# Which of the crystals that contain gallium has the desired formation energy?

To find a formation energy of −0.983 eV/atom, within 0.040 eV/atom, among 13 crystals that contain gallium, I ran PET-OMat-S+D3(BJ) calculations in UPET for one candidate after another. From earlier calculations, the volume per atom is already available for all candidates:

```
candidate     structure  volume per atom (Å³)
GaInSeS           P-6m2                  25.3
Al2GaInP4            Pm                  21.4
AlGaBiSb     I2_12_12_1                  30.6
Y2GaInN4            R3m                  12.8
Ga5InBi3As3        P3m1                  28.5
Al2Ga2InP5          R3m                  21.2
YScGa2N4           P4mm                  11.5
GaIn3Se3S            Pm                  27.3
Al3GaIn2Sb6          C2                  30.9
GaIn3N4           P-43m                  14.6
GaInS2            P-3m1                  23.9
Ga4Te3S            P3m1                  27.8
YGa2InN4            I-4                  14.0
```

Among crystals that contain gallium, a larger volume per atom has generally gone together with a higher formation energy in earlier results. The selection here is guided accordingly.

The first candidate is GaIn3N4, with a calculated formation energy of −0.160 eV/atom.

That is too high, so the next candidate should have a smaller volume per atom: YScGa2N4, at 11.5 Å³. It gave −1.025 eV/atom.

Draw a straight line through the last two points. It reaches the target at a volume per atom of roughly 11.7 Å³. Y2GaInN4, at 12.8 Å³, is the closest match left. It gives −0.922 eV/atom.

After three runs, the search has not found a suitable crystal. The results and the guiding rule place the wanted volume per atom between 11.5 Å³ and 12.8 Å³, yet no candidate left to try lies in that interval. The nearest value came from YScGa2N4, with −1.025 eV/atom.